Locating the strain along [001] under uniaxial stress at which AlGaO3 (Cm) reached the desired band gap

The question was at which strain along [001] under uniaxial stress the band gap of AlGaO3 (Cm) would reach 3.03 eV, within 0.01 eV. Calculations with PBEsol in VASP were used to answer it. Calculations could be performed at -2, -1, 0, +1 and +2 %, and at these settings alone.

A first run was made at 0 %. It gave 3.11 eV. The value was too high. Since one run alone did not indicate the direction, a second one followed at +2 %, giving 3.03 eV. It fell within the tolerance, so the search stopped at this point.